A search over strain along [100] under uniaxial stress for a chosen volume per atom of Si2SnO6 (C2)

The aim was to find the strain along [100] under uniaxial stress at which the volume per atom of Si2SnO6 (C2) reached 14.81 Å³, within 0.01 Å³. This was done with PBE calculations in VASP. Runs could be performed only at -1.5, -1, -0.5 and 0 %.

Starting at 0 %, the first result was 14.88 Å³. The result up to this point had been too high. As stretching a crystal usually gives it more volume, -1 % lay on the side that should correct this, and it gave 14.81 Å³. That value was close enough to 14.81 Å³, and no further runs were made. In total the search took two runs.